## Finding the wanted maximum atomic spin moment among films that contain platinum

The question is which of 9 films that contain platinum has a maximum atomic spin moment of 0.6 μB, within 0.1 μB. I calculate the maximum atomic spin moment with LDA in SIESTA, one candidate at a time. From earlier calculations, the candidates have the following values of mean nearest-neighbour distance.

```json
[
  {"candidate": "CrPtSb2(10-10)", "crystal structure": "–", "film": "7 Å, Sb at the surface", "mean nearest-neighbour distance (Å)": 2.6881},
  {"candidate": "Ni3PdPt(100)", "crystal structure": "–", "film": "8 Å, Pd at the surface", "mean nearest-neighbour distance (Å)": 2.4421},
  {"candidate": "Ni3Cu2Pt(11-20)", "crystal structure": "–", "film": "7 Å, Pt at the surface", "mean nearest-neighbour distance (Å)": 2.4104},
  {"candidate": "CrPtBiSb(10-10)", "crystal structure": "–", "film": "7 Å, Bi at the surface", "mean nearest-neighbour distance (Å)": 2.7036},
  {"candidate": "Ni3Pt2(100)", "crystal structure": "–", "film": "8 Å, Pt at the surface", "mean nearest-neighbour distance (Å)": 2.4764},
  {"candidate": "CrPtSbP(10-10)", "crystal structure": "–", "film": "7 Å, P at the surface", "mean nearest-neighbour distance (Å)": 2.5424},
  {"candidate": "MnPtSb(110)", "crystal structure": "half-Heusler", "film": "11.0 Å", "mean nearest-neighbour distance (Å)": 2.5888},
  {"candidate": "Fe2PdPt(110)", "crystal structure": "Pmmm", "film": "4.3 Å", "mean nearest-neighbour distance (Å)": 2.4744},
  {"candidate": "CrPtSbAs(10-10)", "crystal structure": "–", "film": "7 Å, As at the surface", "mean nearest-neighbour distance (Å)": 2.6087}
]
```

The choice follows a trend from earlier results for films that contain platinum: a larger mean nearest-neighbour distance mostly comes with a larger maximum atomic spin moment. I start with CrPtSbAs(10-10), which gives 3.1 μB. Since the result lies above the target, I pick Ni3PdPt(100), whose mean nearest-neighbour distance is smaller at 2.4421 Å. It gives 0.8 μB. From the last two results, a straight line gives about 2.4276 Å for the mean nearest-neighbour distance. I take Ni3Cu2Pt(11-20) (2.4104 Å), the nearest candidate left, and get 0.7 μB. This lies within the tolerance, so the search ends with this crystal after three runs.